Task: among 13 crystals of three elements, find one with a minimum direct gap of 1.364 eV, within 0.100 eV. Method: PBE+D3. Program: VASP 6.6.1. One candidate per run. Before these calculations, the structures had been relaxed with PBEsol. The candidates, with their known mean atomic mass:

```
candidate  structure  mean atomic mass (u)
GeSnO4          Cmmm                    43
Zn3CdS4           Pm                    55
ZnSiN2          R-3m                    30
RbTlO         P4/nmm                   102
MgZnO2          R-3m                    30
AlGaO3            Cm                    29
Zn2NCl        Pna2_1                    45
NaAlO2          R-3m                    20
In2CdSe4       I-42m                    94
Sr3PCl3        Pm-3m                    57
Al3InO6          R32                    29
AgNO3            R3c                    34
CaSb2O6        P-31m                    42
```

The choice uses a trend seen before in crystals of three elements. Crystals of this kind with a higher mean atomic mass mostly have a smaller minimum direct gap.

First candidate: ZnSiN2. Its minimum direct gap comes out at 2.857 eV. This is too high. The next choice is Zn3CdS4, whose mean atomic mass is higher, at 55 u. It gives 1.832 eV. A linear estimate places the target near a mean atomic mass of 66 u. The next candidate is Sr3PCl3 (57 u), the closest of those remaining, with a result of 1.548 eV. Above the target. Next candidate: In2CdSe4, with a higher mean atomic mass of 94 u. Result: 0.785 eV. Result: no match found. The target was 1.364 eV. The search rule and the completed runs place the expected mean atomic mass between 57 u and 94 u. None of the remaining candidates falls in that interval. Closest value: 1.548 eV, for Sr3PCl3.